Target: a volume per atom of 10.061 Å³ ± 0.010 Å³ for NbCrN2 (P4/mmm). Runs with PET-OMat-S in UPET vary the strain along [100] under uniaxial stress until the target is met. Runs are possible only at -3, -1.5, 0, +1.5 and +3 %.

At 0 %, the first result is 10.140 Å³.

Because stretching a crystal usually gives it more volume, a value that is too high calls for a step toward -1.5 %. That run yields 10.085 Å³.

The result moves closer but still misses the target. A run further on, at -3 %, gives 10.035 Å³.

-3 % and -1.5 % sit next to each other in the list of settings. Their results enclose 10.061 Å³, but each misses it by more than the tolerance. The search stops here with -1.5 % as the closest, at 10.085 Å³. A straight line between the two points crosses the target near -2.2 %.